### A crystal with a chosen density from among crystals that contain oxygen

This search covers 12 crystals that contain oxygen and targets a density of 5.07 g/cm³ within 0.08 g/cm³. The density is calculated for each candidate in turn, with SevenNet-0 in SevenNet. The candidates and their known mean atomic mass are as follows.

\begin{tabular}{lrr}
\hline
candidate & structure & mean atomic mass (u) \\
\hline
Mg2HfGeO6 & R3 & 39.57 \\
TiNbO4 & I4\_1/a & 34.13 \\
LaGdAs2O8 & I-4m2 & 47.83 \\
Mg3CdCu4O8 & Amm2 & 35.47 \\
W3MoO12 & P4/mmm & 52.47 \\
Mg3ZnO4 & P2/m & 25.29 \\
K2InTlSe2O2 & Pmm2 & 73.42 \\
La4Al3FeO12 & Im-3m & 44.22 \\
LiNbO3 & R-3c & 29.57 \\
TiNbO4 & R-3m & 34.13 \\
AlGaO3 & R3c & 28.94 \\
SrHfO3 & cubic perovskite & 62.82 \\
\hline
\end{tabular}

For crystals that contain oxygen, earlier results suggest that the density is mostly higher where the mean atomic mass is higher, and the search follows this trend.

The first candidate is SrHfO3, with a density of 7.34 g/cm³. To bring the value down, the search moves to a lower mean atomic mass and takes Mg3ZnO4 (25.29 u), which gives 4.30 g/cm³. The result is below the target. Next is Mg2HfGeO6, with a higher mean atomic mass of 39.57 u, giving 6.02 g/cm³. A straight line through the last two results puts the target at a mean atomic mass of about 31.68 u. The closest remaining candidate is LiNbO3 (29.57 u), which gives 4.40 g/cm³. Since the value falls short, we try Mg3CdCu4O8, whose mean atomic mass is higher at 35.47 u. It gives 5.05 g/cm³. The search ends here, since this crystal is the one that matches 5.07 g/cm³.